**Locating a given bulk modulus among crystals that contain strontium**

Among 12 crystals that contain strontium, a crystal with a bulk modulus of 67 GPa, to within 2 GPa, was sought. Candidates were calculated one after another with PET-MAD-S 1.6, using UPET 0.3.1.

For each candidate, the volume per atom obtained in earlier calculations is listed in the table that follows.

| candidate | structure | volume per atom (Å³) |
|---|---|---|
| SrMoGeO6 | P312 | 13.3 |
| SrZnSi3 | I4mm | 19.0 |
| Sr2PH | P4/mmm | 25.0 |
| SrLa2P2Cl2 | Cc | 26.8 |
| SrMgSe2 | R-3m | 25.3 |
| K5BaSrSb3 | I-4m2 | 43.2 |
| SrZnF4 | Cmc2_1 | 13.7 |
| BaSrCd4P4 | C2/m | 24.9 |
| SrAl2GaSi | P-3m1 | 23.3 |
| SrMgS2 | R-3m | 22.3 |
| Cs2SrPbF6 | Fm-3m | 22.1 |
| SrCaO2 | P4/nmm | 15.6 |

The choice of candidates was guided by earlier results for crystals that contain strontium, in which the bulk modulus was mostly lower where the volume per atom was larger.

For SrMgS2, the first candidate, the calculated bulk modulus was 63 GPa. To raise the result, a candidate with a smaller volume per atom was selected, namely Cs2SrPbF6 (22.1 Å³). It gave 43 GPa. Against the expected tendency, Cs2SrPbF6 gave a value further from the target, so the volume per atom could not account for everything. As the value fell short of the target, the next candidate was SrZnF4, whose volume per atom was smaller at 13.7 Å³. The result was 72 GPa. A straight line through the last two results put the target at a volume per atom of about 15.1 Å³. Of the candidates left, SrCaO2 came nearest, at 15.6 Å³, and it gave 93 GPa. For SrCaO2, the result moved in the wrong direction, so the volume per atom alone did not determine the outcome. To lower the result, a candidate with a larger volume per atom was selected, namely SrZnSi3 (19.0 Å³). It gave 66 GPa. This result identified the crystal that had been sought, after five runs.